Our question concerns Cu3N (Pm-3m): what pressure brings its shortest interatomic distance to 1.849 Å, give or take 0.005 Å? To find out, we run PBEsol calculations in the unnamed code. You are limited to the settings -2, -1, 0, 0.9, 2.1, 4.5, 9, 15, 22.5 and 30 GPa, and no runs can be made at values in between.

We begin with a run at 2.1 GPa, which gives 1.873 Å. Since the value is too high and pressure usually brings the atoms closer together, there is no need to test settings on the other side. The next run, at 30 GPa, produces 1.787 Å. A straight line through the last two runs reaches the target at about 9.89 GPa. The nearest available setting is 9 GPa, and it gives 1.846 Å. Since the value now falls within the tolerance, no further runs are needed, and the search finishes after three runs.